This search goes through 13 crystals that contain antimony looking for a bulk modulus of 92 GPa, within 2 GPa. We run PET-OMAD-S in UPET on one candidate at a time. From previous calculations we know the mean nearest-neighbour distance for every candidate. Here they are:

| candidate | mean nearest-neighbour distance (Å) |
|---|---|
| Al2GaSb2As (I-4m2) | 2.5678 |
| Al4GaIn5Sb8As2 (C2) | 2.6553 |
| GaAg6Sb (Pmm2) | 2.8571 |
| K2LiSb (Cmcm) | 3.0985 |
| Ga3InSb3N (R3m) | 2.2917 |
| Al2In6Sb7As (Cm) | 2.6810 |
| Ga2SbP (P3m1) | 2.4332 |
| InSb (wurtzite) | 2.8199 |
| V3Sb (Pm-3n) | 2.5074 |
| GaInSb2N4 (R3m) | 2.1044 |
| AlIn2SbAs2 (P3m1) | 2.5827 |
| Al3InSb3As (Pm) | 2.5941 |
| Al8SbAs6P (Pmm2) | 2.4474 |

Among crystals that contain antimony, a larger mean nearest-neighbour distance has mostly gone with a lower bulk modulus in earlier results, so that is our guide here. Starting with Al8SbAs6P, we get a bulk modulus of 67 GPa. Too low. Going to a smaller mean nearest-neighbour distance, we tried Ga3InSb3N (2.2917 Å) and got 62 GPa. For Ga3InSb3N the result moved away from the target, which shows that the mean nearest-neighbour distance alone does not settle it. The search continues. To bring the value up to the target, we chose a crystal with a smaller mean nearest-neighbour distance, namely GaInSb2N4 at 2.1044 Å. The result is 91 GPa. This is the one we were looking for, found after three runs.